Here are 9 crystals that contain arsenic. We want one whose effective hole mass comes to 0.35 mₑ, within 0.01 mₑ. Candidates are calculated one after another with LAK in VASP 6.6.1. The crystal structures were relaxed beforehand with PBEsol.

For each candidate, the minimum direct gap comes from earlier calculations. They are listed below.

| candidate | minimum direct gap (eV) |
|---|---|
| Ca6As3P (R-3m) | 1.37 |
| RbLaMg4As4 (P2/m) | 1.48 |
| Al6SbAsP4 (Pm) | 1.22 |
| Al5SbAs2P2 (R3m) | 1.32 |
| Al3As2P (Imm2) | 2.30 |
| Ga6SbAsP4 (Pm) | 1.26 |
| In3AsP2 (Cm) | 1.22 |
| AlGaInAs3 (P3m1) | 1.01 |
| AlIn2AsP2 (P3m1) | 1.62 |

For crystals that contain arsenic, the minimum direct gap and the effective hole mass tend to rise together. Earlier results show that a larger minimum direct gap mostly means a larger effective hole mass. The search follows that hint.

The first candidate is Al6SbAsP4. Its effective hole mass comes out at 0.33 mₑ.

This is below the target. A candidate with a larger minimum direct gap should help, and Ga6SbAsP4 has one, at 1.26 eV. Its result is 0.23 mₑ.

Against expectation, the result for Ga6SbAsP4 drifts away from the target. So the minimum direct gap is only part of the picture. The search carries on. With the last result too low, RbLaMg4As4 follows (minimum direct gap 1.48 eV, which is larger), and it gives 0.35 mₑ.

It lies within the tolerance, so this is the crystal that was sought. The search took three runs.